At which strain along [110] under uniaxial stress does the uniaxial stress of CuO (P4_2/mmc) reach -0.40 GPa, within 0.06 GPa? This is determined by calculations with PBE in the unnamed code. No settings other than -2, -1, +1 and +2 % were considered in the calculations.

The value obtained in the first run, at -2 %, is -0.57 GPa. The next run used -1 %, which gave -0.29 GPa. This setting was chosen on the side indicated by physics, since more stretching needs more tensile stress and the preceding value was too low. No setting met the tolerance. The target -0.40 GPa lies between the results for the neighbouring settings -2 % and -1 %, but neither result falls within the tolerance. The closest result, -0.29 GPa, was obtained with -1 %. A linear interpolation between the two results reaches the target at about -1.4 %.